### Matching a target surface energy among films with (110) faces

Question: which of 12 films with (110) faces reaches a surface energy of 0.31 J/m², within 0.05 J/m²? Candidates are taken one by one and calculated with r2SCAN in GPAW 26.7.0. The table below collects the mean nearest-neighbour distance for every candidate, as found in earlier calculations.

| candidate | crystal structure | film | mean nearest-neighbour distance (Å) |
|---|---|---|---|
| SnSe(110) | rock salt | 6.3 Å | 2.91 |
| NaBr(110) | rock salt | 4.2 Å | 2.80 |
| MgSnAs2(110) | I-42d | 6.5 Å | 2.57 |
| AlCuRu(110) | half-Heusler | 9.9 Å | 2.45 |
| CsNa2Bi(110) | Heusler | 8.6 Å | 3.41 |
| AlAs(110) | zinc blende | 14.1 Å | 2.44 |
| RuGe(110) | CsCl type | 4.2 Å | 2.57 |
| BeSiAs2(110) | I-42d | 11.3 Å | 2.27 |
| Cs2IBr(110) | P4/mmm | 12.4 Å | 3.76 |
| SrMgSe2(110) | P4/mmm | 11.8 Å | 2.81 |
| GaAs(110) | zinc blende | 4.0 Å | 2.40 |
| TaAsP(110) | C2/m | 12.3 Å | 2.54 |

Among films with (110) faces, a larger mean nearest-neighbour distance has mostly gone with a lower surface energy in earlier results. The search uses this to pick candidates.

1. First calculated: TaAsP(110), giving 1.49 J/m².
2. Above the target. Next is Cs2IBr(110), with a mean nearest-neighbour distance of 3.76 Å, which is larger. The calculation gives 0.14 J/m².
3. The result is too low. We move to a crystal with a smaller mean nearest-neighbour distance, CsNa2Bi(110) (3.41 Å), which gives 0.31 J/m².

This crystal is the one that was looked for, so the search stops here.